Finding the biaxial strain in the (0001) plane that gives HfTe2 (CdI2 type) a set density

The biaxial strain in the (0001) plane is sought at which the density of HfTe2 (CdI2 type) comes to 8.097 g/cm³ (tolerance 0.020 g/cm³). Method: PBE+rVV10L in VASP 6.6.1. The search is restricted to the settings -2, -1, 0, +1 and +2 %.

The run at 0 % comes out at 8.005 g/cm³. Value too low. Since stretching a crystal usually lowers its density, next: -1 %, giving 8.108 g/cm³. This matches 8.097 g/cm³ within the tolerance. The search ends after two runs. Exactly 8.097 g/cm³ would need about -0.89 %, by interpolation between runs.